# Finding a crystal with a target minimum direct gap among crystals of two elements

Among 11 crystals of two elements, I look for a minimum direct gap of 2.49 eV within 0.30 eV. Each candidate is calculated in turn with WC in FLEUR. The structures used here had been relaxed beforehand with r2SCAN, a different method.

The mean atomic mass is already known for every candidate and is listed below.

| candidate | structure | mean atomic mass (u) |
|---|---|---|
| ZnO | rock salt | 41 |
| PbTe | rock salt | 167 |
| OsAs2 | Pnnm | 113 |
| BeO | wurtzite | 13 |
| BeO | P4_2/mnm | 13 |
| SiGe | wurtzite | 50 |
| FeAs2 | Pnnm | 69 |
| K3P | Fm-3m | 37 |
| HfO2 | P2_1/c | 70 |
| TiO2 | Pbcn | 27 |
| CaH2 | Pnma | 14 |

Earlier results for crystals of two elements show that those with a higher mean atomic mass mostly have a smaller minimum direct gap. I use this trend to guide the choice of the next candidate. A first calculation for FeAs2 yields 0.44 eV. The value lies below the target, so I select TiO2, with a lower mean atomic mass of 27 u. I find 2.64 eV. The value agrees with 2.49 eV within the tolerance, so this crystal is the answer to the search.